At what biaxial strain in the (010) plane does the effective electron mass of Nb2O5 (C2/m) come to 0.766 mₑ, within 0.007 mₑ? I answered this with LAK calculations in VASP. The crystal structures had already been relaxed with HSE06 before these calculations were done. In practice, runs were possible at the following settings and no others: -2, -1, 0, +1 and +2 %.

I started at 0 %, which gives 0.685 mₑ.

As the value is too low and the right direction is not yet known, the next run was at +1 %. It gives 0.725 mₑ.

The last two runs, joined by a straight line, point to about +2.0 %. At +2 %, the closest setting to that, the value is 0.769 mₑ.

Since this is within the tolerance, the search stopped at this point, having taken three runs.